## Searching crystals that contain selenium for a chosen effective electron mass

Using r2SCAN+D4 in the unnamed code, we will calculate the effective electron mass of 13 crystals that contain selenium one by one until we find one at 0.18 mₑ, allowing a deviation of 0.02 mₑ. The structures used here were relaxed beforehand with a different method, r2SCAN. Before we start, let's look at the band gap of each candidate, as found in earlier calculations.

| candidate | band gap (eV) |
|---|---|
| Cd2SeS (R3m) | 1.2 |
| BeCd2Se3 (Cc) | 1.8 |
| AlGaCdSe4 (I-4) | 2.4 |
| MgZn4HgSe2S4 (Cm) | 1.5 |
| Li2AlInSeS3 (P1) | 3.2 |
| Mg3Zn2HgSe2S4 (Cm) | 1.8 |
| Cd6TeSe2S3 (Cm) | 0.9 |
| CuAg2Se2C3SN3 (Cm) | 2.2 |
| Li2In2SeS3 (C2) | 2.5 |
| CuAg2Se3C3N3 (Cm) | 2.0 |
| CuAg2SeC3S2N3 (Cm) | 2.3 |
| Mg4ZnHgSe2S4 (Cm) | 2.0 |
| Mg5HgSe2S4 (Cm) | 2.1 |

What do earlier results for crystals that contain selenium tell us? Mostly, a larger band gap goes together with a larger effective electron mass, and we will let this guide the choice.

The first candidate is CuAg2SeC3S2N3, and its effective electron mass comes out as 0.54 mₑ. That is too high, so next is a crystal with a smaller band gap: Cd6TeSe2S3, at 0.9 eV. It gives 0.12 mₑ. A straight line through the last two results puts the target at a band gap of about 1.1 eV. Among the crystals left, Cd2SeS comes nearest (1.2 eV), and it gives 0.12 mₑ. This is too low, so a crystal with a larger band gap is taken next: MgZn4HgSe2S4, with 1.5 eV. It gives 0.17 mₑ. This crystal matches the target, which ends the search after four runs.